Searching over the biaxial strain in the (001) plane for a wanted density of RbKDy2S4 (C2/m)

We vary the biaxial strain in the (001) plane for RbKDy2S4 (C2/m). The goal is a density of 4.523 g/cm³, within 0.010 g/cm³. The calculations use SevenNet-0 in SevenNet 0.13.0. The runs are limited to -3, -2, -1 and 0 %.

The first setting tried is 0 %. It yields 4.435 g/cm³. The last result was too low. The next step follows from the fact that stretching a crystal usually lowers its density. We therefore try -1 %. The run gives 4.498 g/cm³. The direction was right, but the step was too small. The next run is at -3 %. The result is 4.626 g/cm³. The runs at -3 % and -1 % bracket the target. We try -2 %, which lies between them. The result is 4.561 g/cm³. The settings -2 % and -1 % sit next to each other, and 4.523 g/cm³ lies between their results. The tolerance is not met by either. The nearest result is 4.498 g/cm³, from -1 %. A straight line through both results crosses 4.523 g/cm³ at about -1.4 %.